### Finding the strain along [100] under uniaxial stress that gives Al2GaN3 (Immm) a target volume per atom

We determine the strain along [100] under uniaxial stress at which Al2GaN3 (Immm) has a volume per atom of 8.423 Å³. The tolerance is 0.007 Å³. Calculations use LDA as implemented in CP2K. Calculations are available only at -0.8, 0, +0.8 and +1.6 %.

The initial setting is 0 %. It yields 8.472 Å³. The current result is too high. It is known that stretching a crystal usually gives it more volume. This points to −0.8 %, which yields 8.428 Å³. The target, 8.423 Å³, is thus met within the tolerance. In total the search took two runs.